At which pressure does the mean nearest-neighbour distance of Ni3PdGe4 (Pm) reach 2.3987 Å, within 0.0010 Å? Calculations with PBE in SIESTA answer this. Calculations are available only at the following settings: 0, 1.5, 3, 4.5 and 6 GPa.

A first run at 0 GPa yields 2.4041 Å. The value so far is too high. Since pressure usually brings the atoms closer together, the next setting should lie on the side this indicates, so we try 3 GPa. It gives 2.3927 Å.

From a straight line through the two most recent results, the target lies at about 1.4 GPa. So the next run is at 1.5 GPa, the nearest available setting. It gives 2.3982 Å. With this, the target of 2.3987 Å is met within the tolerance, and the search is complete.